This section searches 11 crystals of four elements for a density of 5.198 g/cm³, with a tolerance of 0.200 g/cm³. The density is calculated for each candidate in turn, with PBEsol in SIESTA. Below, each candidate is listed with its mean atomic mass, which is known beforehand.

```
candidate    structure  mean atomic mass (u)
Mn2FeNi4Pt        Pmm2                  74.4
YScInN3           Cmcm                  48.5
Ti6AlBSb           P-6                  49.6
LaYSi2O7            C2                  36.0
Y2AlGaO6         P-6m2                  37.1
GaIn3AsN3         P3m1                  66.4
Ga2CuAuO4        P-6m2                  58.0
SiGeSn2Te8        Pmmm                 113.2
BaSrTa2O6        Fm-3m                  68.3
MgAl4CdO8        F-43m                  26.6
Mg2Co3Ni3C2       Pmmm                  42.6
```

The choice is guided by a trend seen in earlier results for crystals of four elements: those with a higher mean atomic mass mostly show a higher density.

First, LaYSi2O7 is calculated. Its density is 4.400 g/cm³. The value falls short of the target. Next is YScInN3, which has a higher mean atomic mass (48.5 u), and it gives 6.236 g/cm³. A linear estimate places the target at a mean atomic mass of about 41.4 u. The nearest candidate still available is Mg2Co3Ni3C2, with 42.6 u, and its result is 6.694 g/cm³. The result for Mg2Co3Ni3C2 moved away from the target, against the rule of thumb, so the mean atomic mass is not all that counts. The search continues. To bring the value down, a crystal with a lower mean atomic mass is chosen: Y2AlGaO6, at 37.1 u. It gives 5.105 g/cm³. This is the crystal the search was looking for, found after four runs.